The strain along [010] under uniaxial stress is sought at which BaSiN2 (Cmce) has a volume per atom of 15.068 Å³, within 0.020 Å³, using calculations with PET-OMAD-S in UPET. Runs could be performed at -1, 0, +1 and +2 % and at no other settings.

A first calculation at −1 % gives 14.950 Å³. The result is too low, and because stretching a crystal usually gives it more volume, the search moves to 0 %, where the value is 15.023 Å³.

Drawn through the last two runs, a straight line meets the target at about +0.6 %. The next run is at +1 %, the nearest setting, and gives 15.102 Å³. Neither 0 % nor +1 %, adjacent among the available settings, gives a result within the tolerance, although the target of 15.068 Å³ lies between them. The better of the two is +1 %, with 15.102 Å³. A straight line through both results meets the target at roughly +0.6 %.